What strain along [0001] under uniaxial stress puts the band gap of SnC (P6_3mc) at 1.52 eV? Within 0.01 eV is good enough. We try settings one by one with HSE06 in the unnamed plane-wave code. One thing to know: the crystal structures came from an earlier relaxation with PBE. We can't pick any setting we like. We can run at -1.2, 0, +1.2 and +2.4 %, and only there.

We start at 0 %. That gives 1.48 eV.

That's too low. One run doesn't tell us which way to go. So we try -1.2 % next. It gives 1.51 eV. Close enough to 1.52 eV. We can stop.